### Finding the biaxial strain in the (100) plane that gives Si2GeN4 (Pm) a chosen density

The task: find the biaxial strain in the (100) plane at which Si2GeN4 (Pm) has a density of 3.66 g/cm³, to within 0.01 g/cm³. We compute with GFN1-xTB in tblite. The set of possible settings consists of -1, -0.5, 0, +0.5 and +1 % and nothing in between.

At 0 %, the first calculation yields 3.71 g/cm³. The current result is too high. We use the fact that stretching a crystal usually lowers its density and choose +1 % as the next setting. This run gives 3.67 g/cm³. We accept this result, since it falls within the tolerance around the target 3.66 g/cm³. The search ends after two runs.